Which pressure gives La2BeSb2Te (P-6m2) the wanted mean nearest-neighbour distance

To find the pressure that gives La2BeSb2Te (P-6m2) a mean nearest-neighbour distance of 2.7063 Å within 0.0050 Å, I ran r2SCAN calculations in VASP. Settings other than 0, 1.5, 3 and 6 GPa cannot be run.

The first setting is 0 GPa. The result is 2.7626 Å. The value so far is too high. Since pressure usually brings the atoms closer together, the next run was 1.5 GPa, which gave 2.7338 Å. The linear estimate from the last two runs is about 2.9 GPa. The closest setting available is 3 GPa, giving 2.7086 Å. That is within the tolerance of the target, so the search ends here.